**Screening crystals of three elements by minimum direct gap**

The question was which of 12 crystals of three elements has a minimum direct gap of 0.8 eV, within 0.1 eV. The minimum direct gap had to be calculated with rMS-RPBEl in VASP 6.6.1 for one candidate at a time.

As a starting point, here are the formation energies of the candidates from earlier calculations.

<table>
<tr><th>candidate</th><th>formation energy (eV/atom)</th></tr>
<tr><td>In2BP3 (Imm2)</td><td>−0.057</td></tr>
<tr><td>Zn5CdTe6 (P31m)</td><td>−0.430</td></tr>
<tr><td>MgZnS2 (P3m1)</td><td>−1.047</td></tr>
<tr><td>MgHgS2 (P3m1)</td><td>−0.731</td></tr>
<tr><td>GaBN2 (P3m1)</td><td>−0.310</td></tr>
<tr><td>MgSb2O6 (C2/m)</td><td>−1.451</td></tr>
<tr><td>HfGeO4 (Cmmm)</td><td>−2.356</td></tr>
<tr><td>Ga2BP3 (Imm2)</td><td>−0.290</td></tr>
<tr><td>Be5CdTe6 (P31m)</td><td>−0.402</td></tr>
<tr><td>Ba2SiO4 (I4/mmm)</td><td>−2.533</td></tr>
<tr><td>InBN2 (P3m1)</td><td>0.335</td></tr>
<tr><td>BaWO4 (I4_1/a)</td><td>−2.501</td></tr>
</table>

In earlier results for crystals of three elements, the formation energies and minimum direct gaps mostly move in opposite directions, a higher formation energy going with a smaller minimum direct gap. I used this when choosing among the candidates.

1. The search began with Zn5CdTe6, which gave 1.2 eV.
2. Since this exceeds the target, I turned to a crystal with a higher formation energy, namely In2BP3 (−0.057 eV/atom), and obtained 0.9 eV.

This is the crystal sought. The search took two runs in total.